### Selection of a crystal of prescribed elastic constant C11 from crystals of three elements

Objective: one of 12 crystals of three elements with an elastic constant C11 of 417.8 GPa, to within 10.0 GPa. Method: PET-OMat-S in UPET 0.3.1, one candidate per run. Previously calculated mean nearest-neighbour distances for all candidates are as follows.

```
candidate,mean nearest-neighbour distance (Å)
K3Na3Bi2 (P-6m2),3.443
Na3NbS4 (I-43m),2.547
Ni2Mo3Si10 (I4/mmm),2.417
Mg2ZnPd (P4/mmm),2.782
TiRu2W (P4/mmm),2.651
Al3CoCu (I4mm),2.523
LaCu4Pd (R3m),2.649
MnCo2Si (Heusler),2.438
Ta2Co9Mo (R-3m),2.492
Mg2AgGe (F-43m),2.936
SiPb3Se (P3m1),2.885
LiMgP (P4/nmm),2.544
```

Among crystals of three elements, previous calculations indicate that those with a larger mean nearest-neighbour distance mostly have a lower elastic constant C11, which is used to select the next candidate.

For K3Na3Bi2, the first candidate, the calculated elastic constant C11 is 17.5 GPa. The result is too low. Next is a crystal with a smaller mean nearest-neighbour distance: TiRu2W, with 2.651 Å. It gives 413.8 GPa. The target of 417.8 GPa is met by TiRu2W, with 413.8 GPa, after two runs in total.